The question here is which of 10 crystals that contain strontium has a Young's modulus of 100 GPa, within 9 GPa. We calculate the Young's modulus for one candidate at a time, using HSE06 in VASP.

From earlier calculations, the mean nearest-neighbour distance of each candidate is already known. The values are listed below.

```
candidate                  mean nearest-neighbour distance (Å)
SrO (rock salt)                                         2.5830
Sr2LuFeO6 (Fm-3m)                                       2.0702
Sr2NbAlO6 (Fm-3m)                                       2.0874
SrO (zinc blende)                                       2.4207
SrTiO3 (cubic perovskite)                               2.1104
Sr2YFeO6 (Fm-3m)                                        2.0756
Sr2TiSnO6 (Fm-3m)                                       2.1267
SrO (P6_3/mmc)                                          2.4671
SrSnO3 (cubic perovskite)                               2.1976
SrMg2AsP (P3m1)                                         2.7346
```

In crystals that contain strontium, as earlier results show, the Young's modulus mostly decreases as the mean nearest-neighbour distance becomes larger. This served as our guide in the search.

1. The search begins with Sr2YFeO6. Its Young's modulus is 186 GPa.
2. The result is above the target. We therefore pick SrSnO3, whose mean nearest-neighbour distance is larger at 2.1976 Å, and obtain 249 GPa.
3. Against expectation, SrSnO3 took us further from the target. The mean nearest-neighbour distance is clearly not the only factor, so we keep searching. Since the value is too high, the next choice is SrO (rock salt), with a larger mean nearest-neighbour distance of 2.5830 Å. Its result is 146 GPa.
4. To bring the value down, we take SrMg2AsP, which has a larger mean nearest-neighbour distance (2.7346 Å). This gives 99 GPa.

Since this crystal meets the target, we stop here.